Finding the right strain along [100] under uniaxial stress for a chosen transverse strain in CrFeB8 (P2/m)

The goal is a transverse strain of 0.492 % for CrFeB8 (P2/m), give or take 0.050 %. The question is what strain along [100] under uniaxial stress gets there. We use PBEsol calculations in VASP 6.6.1 to find out. Runs were possible at a fixed set of settings only. These were -3, -1.5, +1.5 and +3 %.

At +1.5 %, the calculation gives −0.253 %. The search tries −1.5 % next and gets 0.255 %. The reason for this choice is simple. The value was too low, and a crystal that is stretched in one direction usually shrinks across it. A linear estimate from the last two results points to about −2.9 %. We run the closest setting, −3 %, and get 0.520 %. The result at −3 %, 0.520 %, is within range of 0.492 %. So −3 % is the answer, after three runs.